This search targets a mean nearest-neighbour distance of 2.639 Å, within 0.001 Å, for Pt3Ru5 (P-6m2). The variable is the biaxial strain in the (0001) plane, and PBEsol calculations in Quantum ESPRESSO supply each value. We restrict the runs to 0, +0.8, +1.6 and +2.4 %, and no intermediate settings are computed.

A first run at 0 % returns 2.637 Å.

The search now has a value that is too low. Because stretching a crystal usually moves its atoms apart, it turns to +0.8 %, and this run produces 2.642 Å. The neighbouring settings 0 % and +0.8 % give results on either side of 2.639 Å, but neither falls within the tolerance. The closer of the two is 0 %, with 2.637 Å. A straight line between the two results reaches the target at about +0.32 %.